At which biaxial strain in the (11-20) plane does NbB2 (P6/mmm) have a Drude plasma energy of 8.75 eV? A deviation of up to 0.01 eV is accepted. The search uses r2SCAN calculations run in the unnamed plane-wave code. Calculations can be performed at -1, 0, +1 and +2 % and at no other setting.

Run 1: 0 %. Result: 8.66 eV. The value falls short of the target. One result does not fix the direction. A second run at +2 % yields 8.52 eV. The last two results define a straight line. It meets the target near −1.3 %. The next run is at −1 %, the nearest available setting, and gives 8.75 eV. This lies within the tolerance. The search ends after three runs.

Below, the runs are listed in the order in which they were carried out.

| strain (%) | Drude plasma energy (eV) |
|---|---|
| 0 | 8.66 |
| 2 | 8.52 |
| −1 | 8.75 |